Tuning the minimum direct gap of Zr2TiGeO8 (Cm) by biaxial strain in the (100) plane

Using VASP 6.6.1 with TPSS, we search for the biaxial strain in the (100) plane giving Zr2TiGeO8 (Cm) a minimum direct gap of 3.62 eV, within 0.01 eV. The structures had been relaxed beforehand with r2SCAN. Only the settings 0, +1, +2 and +3 % are available for runs.

First, at 0 %: 3.68 eV.

Since the opening run used a limiting setting and its value was too high, only one side is left to try. Running +1 % next gives 3.67 eV.

Still short of the target, though in the right direction, we continue to +2 % and get 3.62 eV.

That is close enough to the target of 3.62 eV, and the search stops here.